## Crystals of space group P4/mmm that contain selenium: a search by density

The candidates are 9 crystals of space group P4/mmm that contain selenium. The goal is a density of 5.460 g/cm³, within 0.100 g/cm³. We calculate the density of one candidate after another, with PBE in VASP.

The candidates and their known mean atomic mass are listed here.

<table>
<tr><th>candidate</th><th>mean atomic mass (u)</th></tr>
<tr><td>SbSe4</td><td>87.5</td></tr>
<tr><td>HgPtSeF3</td><td>88.6</td></tr>
<tr><td>Ti2SeS</td><td>51.7</td></tr>
<tr><td>MgBe2SeS2</td><td>30.9</td></tr>
<tr><td>MgCd2TeSe2</td><td>89.1</td></tr>
<tr><td>PtTeSe3</td><td>111.9</td></tr>
<tr><td>Pb4Te3Se</td><td>161.3</td></tr>
<tr><td>ZrIn2Se3</td><td>93.0</td></tr>
<tr><td>Ga3As4Se</td><td>73.5</td></tr>
</table>

Earlier results for crystals of space group P4/mmm that contain selenium help here. In these, the density is mostly higher when the mean atomic mass is higher.

1. The first candidate is Pb4Te3Se. Its density comes out as 7.837 g/cm³.
2. That is too high. So a crystal with a lower mean atomic mass is next: PtTeSe3, with 111.9 u. It gives 6.656 g/cm³.
3. The last two results give a straight line. The target lies at a mean atomic mass of about 61.9 u. Of the candidates left, Ti2SeS is closest (51.7 u). It gives 4.860 g/cm³.
4. Linear estimate for the mean atomic mass: about 71.8 u. Nearest remaining candidate: Ga3As4Se, with 73.5 u. Result: 5.852 g/cm³.

Step back over the results. The rule and the values so far bound the mean atomic mass from 51.7 u to 73.5 u. No untried candidate fits inside these bounds. Best value reached: 5.852 g/cm³, for Ga3As4Se. Runs made in total: four runs.